The aim is to find the biaxial strain in the plane normal to [001] at which the band gap of SiC (wurtzite) reaches 2.06 eV, within 0.02 eV. Calculations with LDA in the unnamed plane-wave code answer this. The set of possible settings was limited to -3, -2.4, -1.8, -1.2, -0.6 and 0 %.

Run one is at 0 %, with a result of 2.13 eV.
Since the first setting lies at one end of the range, a result that is too high leaves only one side open. The search moves to -1.8 %. This run gives 1.88 eV.
Fitting a straight line to the last two runs points to about -0.50 %. We take -0.6 % as the nearest option. The result is 2.05 eV.
This is close enough to the target value of 2.06 eV. The search therefore ends.